# Locating the share of Sn replaced by Pb at which SnTe (rock salt) attains a given Poisson's ratio

The aim was to find the share of Sn replaced by Pb for which SnTe (rock salt) has a Poisson's ratio of 0.226, to a tolerance of 0.001. Calculations were carried out with PBE in VASP. Runs are available at 0, 25, 50, 75 and 100 % and at no other settings.

An initial calculation at 100 % returned 0.245.

An extreme setting was used for the first run, and its value exceeded the target. The remaining candidates therefore all lay to one side of it. Moving to 75 % gave 0.241.

The value moved towards the target without reaching it. A further calculation at 25 % returned 0.232.

The last step moved in the right direction but not far enough, so the next calculation was made further on, at 0 %. It gave 0.226.

This meets the target: at 0 %, the value is 0.226, reached after four runs.